Target: a band gap of 2.50 eV, within 0.10 eV. Candidates: 13 crystals of three elements. Each is calculated with r2SCAN+D3(BJ)-ATM in the unnamed code, one at a time. All structures had first been relaxed using r2SCAN. The candidates and their known mean atomic mass are listed here.

| candidate | structure | mean atomic mass (u) |
|---|---|---|
| K2GeF6 | P-3m1 | 29 |
| TaNb3Se8 | P2/m | 91 |
| TiTa4Mo5 | P4/mmm | 125 |
| HfSnO4 | Pnc2 | 60 |
| MgZn4O5 | I4/mmm | 37 |
| Ga2TeSe2 | I4_1md | 85 |
| Ga2TeS2 | I4_1md | 66 |
| Cu3Ag3Sn2 | P4mm | 94 |
| Al2In3As5 | R3m | 77 |
| TaNbO5 | P1 | 51 |
| HfSn3O8 | P2 | 55 |
| K2RhF6 | P-3m1 | 33 |
| HfTiO4 | Pmc2_1 | 48 |

For crystals of three elements, a higher mean atomic mass mostly goes with a smaller band gap. The choice of candidate follows this.

The search begins with Cu3Ag3Sn2. The calculated band gap is 0.00 eV.

The value is below the target, so we pick a lower mean atomic mass. HfSnO4 has 60 u and gives 3.74 eV.

Linear estimate: a mean atomic mass of about 71 u. Nearest candidate left: Ga2TeS2, with 66 u. Result: 2.48 eV.

This crystal matches the target. No further candidates are needed.